**Strain along [010] under uniaxial stress as a control parameter for the density of Zr3GeO8 (Immm)**

At which strain along [010] under uniaxial stress does the density of Zr3GeO8 (Immm) come to 5.41 g/cm³, within 0.01 g/cm³? This is determined from rigid-ion Morse calculations carried out in LAMMPS. Runs can be performed at -2, -1, 0, +1 and +2 % and at no other settings.

A first calculation at −1 % gives 5.52 g/cm³. The current value is too high. It is known that stretching a crystal usually lowers its density. The search therefore moves to +1 %, which yields 5.45 g/cm³. A linear estimate from the last two runs gives about +2.1 %. Since +2 % is the nearest available setting, it is used next, yielding 5.41 g/cm³. This meets the target: at +2 % the value is 5.41 g/cm³, after three runs in total.